The aim is to find the strain along [1-100] under uniaxial stress at which the mean nearest-neighbour distance of Si2GeN4 (R3m) comes to 1.8679 Å, within 0.0003 Å, using CHGNet 0.3.0 calculations in the chgnet package. The accessible settings are limited to -2.4, -1.2, 0, +1.2 and +2.4 %, and no intermediate values can be run.

A first run at −1.2 % yields 1.8587 Å.
Because stretching a crystal usually moves its atoms apart, a value that is too low indicates which side to search next. The choice is +1.2 %, giving 1.8674 Å.
Right direction, but not far enough yet. At +2.4 %, further along, the result is 1.8681 Å.
Here the result falls within the tolerance, which concludes the search.
By interpolation, the setting for exactly 1.8679 Å is about +2.06 %.